Candidates are taken from 12 crystals that contain aluminium and calculated one by one with UPET 0.3.1 at the PET-OMAD-S level, until one has a transverse speed of sound within 0.07 km/s of 2.28 km/s. The table lists the mean nearest-neighbour distance of every candidate, taken from earlier calculations.

\begin{tabular}{lrr}
\hline
candidate & structure & mean nearest-neighbour distance (Å) \\
\hline
NaAlSi & P4/nmm & 2.7449 \\
Al2Ru3Mo3 & R32 & 2.4864 \\
ZrAlNi2 & Heusler & 2.6217 \\
V2AlGaO8 & P-1 & 1.7902 \\
Sc3Al2GaN6 & R3 & 1.9482 \\
Al2CoOs & P4/mmm & 2.5305 \\
AlBP2 & P-4m2 & 2.1080 \\
Al5In3Sb3As2P3 & Pm & 2.4804 \\
Al3SbAs2 & Cm & 2.4921 \\
Al4Sb3As & P-43m & 2.5630 \\
YAlInN3 & Cm & 2.0232 \\
AlIn6BP6N2 & Imm2 & 2.1562 \\
\hline
\end{tabular}

The choice of the next candidate follows a trend seen in earlier results for crystals that contain aluminium: a larger mean nearest-neighbour distance mostly comes with a lower transverse speed of sound. For V2AlGaO8, the first candidate, the calculation gives 4.28 km/s. Since the value is above the target, ZrAlNi2 is chosen for its larger mean nearest-neighbour distance (2.6217 Å). Result: 2.29 km/s. Search complete: this crystal meets 2.28 km/s.